Search for the pressure that brings the lattice parameter b of SiSn3O8 (Cmmm) to 6.34 Å, within 0.01 Å. The values are calculated with LDA in SIESTA. Runs can be made only at 0, 5, 10, 15 and 20 GPa. Settings in between cannot be run.

The first run is at 0 GPa. It gives 6.51 Å. Because pressure usually shortens the lattice parameters and the current value is too high, the next setting to try is 10 GPa. This yields 6.40 Å. By a linear estimate the target lies near 15.5 GPa. The nearest setting available is 15 GPa. Result: 6.35 Å. This lies within the tolerance. The search ends.